Screening crystals of space group P4/mmm by mean nearest-neighbour distance

To find a crystal with a mean nearest-neighbour distance of 2.47 Å (within 0.04 Å) among 13 crystals of space group P4/mmm, I ran revTPSS calculations in VASP, one candidate after another.

The mean atomic mass of each candidate, which was already available, is shown in the table that follows.

| candidate | mean atomic mass (u) |
|---|---|
| CaSn2Pb | 121.2 |
| Mg2TiSnO6 | 31.1 |
| NbVC2 | 42.0 |
| K2TaBiO6 | 56.4 |
| Al5Mo3 | 52.8 |
| Sr2HfTiO6 | 49.8 |
| AlGaNi2 | 53.5 |
| Yb2SO | 98.5 |
| Pb2TeS | 143.5 |
| ZrNbC2 | 52.0 |
| PdPt | 150.8 |
| Fe3Co2Pt | 80.1 |
| TiNbAl5Mo | 46.5 |

Among crystals of space group P4/mmm, a higher mean atomic mass usually goes with a larger mean nearest-neighbour distance, at least in earlier results. That steered which candidates I picked.

For CaSn2Pb, the first candidate, the mean nearest-neighbour distance came out as 3.37 Å. Being above the target, this pointed towards a lower mean atomic mass, so I took Mg2TiSnO6 next, with a mean atomic mass of 31.1 u, and got 2.08 Å. Fitting a straight line to the last two results gives a mean atomic mass of 58.3 u or so for the target. Among the rest, K2TaBiO6 is closest at 56.4 u, and its value came to 2.19 Å. That is too low, so the next candidate had a higher mean atomic mass: Fe3Co2Pt, at 80.1 u. It gave 2.46 Å. So this is the crystal in question, and the search ended after four runs.